Using the unnamed code at the PBE+D3(BJ) level, we searched for the pressure giving Bi2Sb2Te3Se3 (Cm) a lattice parameter a of 18.9509 Å, within 0.0400 Å. The settings open to us are limited to 0, 1.5, 3 and 4.5 GPa.

The run at 0 GPa comes out at 19.6567 Å. At this stage the value is too high. Given that pressure usually shortens the lattice parameters, the next setting is 1.5 GPa, at 19.3178 Å. From the last two runs, a linear estimate gives roughly 3.1 GPa. The run at 3 GPa, the closest available, yields 19.0949 Å. The last two points, joined by a straight line, meet the target at about 4.0 GPa. We used 4.5 GPa, the nearest setting, which gives 18.9386 Å. That meets the tolerance, and the search finishes after four runs.